Target: a band gap of 2.07 eV, within 0.20 eV, among 8 crystals of three elements. Calculations run one candidate at a time, with HSE06@PBE in GPAW. The crystal structures had been relaxed with r2SCAN before these calculations.

The mean atomic mass is already known for every candidate and is listed below.

| candidate | structure | mean atomic mass (u) |
|---|---|---|
| Na6ZnSe4 | P6_3mc | 47.2 |
| YTlS2 | R-3m | 89.4 |
| HfWO5 | I4mm | 63.2 |
| CsLiCl2 | P4/nmm | 52.7 |
| ZnSnO2 | Imma | 54.0 |
| NaAgCl2 | P3m1 | 50.4 |
| Mg6Sb3As | R-3m | 58.6 |
| LiAsF6 | R-3 | 24.5 |

For crystals of three elements, earlier calculations found a smaller band gap mostly where the mean atomic mass is higher. The next candidate is picked on that basis. The first candidate is CsLiCl2. Its band gap comes out as 6.46 eV. Since the value is too high, YTlS2 is tried next for its higher mean atomic mass of 89.4 u. It gives 2.03 eV. YTlS2 meets the target with 2.03 eV, after two runs.